At what biaxial strain in the (001) plane does the density of FePt (P4/mmm) come to 15.48 g/cm³, within 0.02 g/cm³? Calculations with WC in GPAW answer this. The computed data cover only the settings -1.6, -0.8, 0, +0.8 and +1.6 %.

Run one, at 0 %, gives 15.36 g/cm³.

The value so far is too low. Since stretching a crystal usually lowers its density, the next run uses -1.6 %, which gives 15.62 g/cm³.

A linear estimate places the target at about -0.74 %. The run at the nearest setting, -0.8 %, yields 15.49 g/cm³.

This meets the target of 15.48 g/cm³: at -0.8 % the value is 15.49 g/cm³, after three runs.